The task is to find which of 17 crystals of three elements has a volume per atom of 33.660 Å³, to within 1.000 Å³. Calculations with MACE-MPA-0 in MACE give the volume per atom of one candidate at a time. The known mean atomic mass of the candidates is collected in the following table.

```
candidate          mean atomic mass (u)
Pd3PtSi4 (R3)                     78.34
KInSe2 (I-42d)                    77.97
In4Sb3P (Cm)                     106.94
CaMgF4 (P4/mmm)                   23.40
Si3GeSn2 (F222)                   65.72
SnPb5Te6 (C2/m)                  160.03
Li2ZrN2 (P-3m1)                   26.62
Ti4Al7Co (Imm2)                   36.61
Ta2CoO6 (C2/m)                    57.43
Ga2BP3 (P3m1)                     40.53
In2BiP (P3m1)                    117.40
HfTi2N3 (P-3m1)                   52.71
Mg6TeS5 (P3m1)                    36.14
Fe3CoB4 (Pmn2_1)                  33.71
NbNi6Mo (P-6m2)                   67.63
Si6SnC (R3m)                      37.40
Cr2GeC (P6_3/mmc)                 47.16
```

The choice follows a trend from earlier results for crystals of three elements: those with a higher mean atomic mass mostly have a larger volume per atom.

We begin with CaMgF4 and obtain 12.243 Å³. Too low, so we pick a crystal with a higher mean atomic mass. The choice is In4Sb3P, at 106.94 u, which gives 33.480 Å³. This meets the target of 33.660 Å³, so this crystal is the one sought.